Locating a required volume per atom among crystals that contain tellurium

The question is which of 11 crystals that contain tellurium reaches a volume per atom of 27.4 Å³ to within 0.4 Å³. Candidates are calculated one after another with PBEsol in VASP. Known mean atomic mass of the candidates:

```
candidate,structure,mean atomic mass (u)
Ge2Pb4TeSe4S,Amm2,121
MnGeTe2,P4/mmm,96
Li2InPTe,P4/mmm,57
VBiTe4,P2/m,128
Cu2HgSiTe3S,Cm,96
Cd5TeSeS3,Imm2,86
La4Te3S,Pm-3m,121
Zn4Te2SeS,Cm,78
Hg4Te3Se,Pmm2,158
BeTe,NiAs type,68
Zn3Te2S,Cmc2_1,81
```

Earlier results for crystals that contain tellurium show that those with a higher mean atomic mass mostly have a larger volume per atom. This guides the choice of candidates. The search starts with MnGeTe2, which gives 24.1 Å³. Too low. Moving to a higher mean atomic mass, the search takes Ge2Pb4TeSe4S, whose mean atomic mass is 121 u, and obtains 27.1 Å³. That identifies the crystal in question, and the search stops here.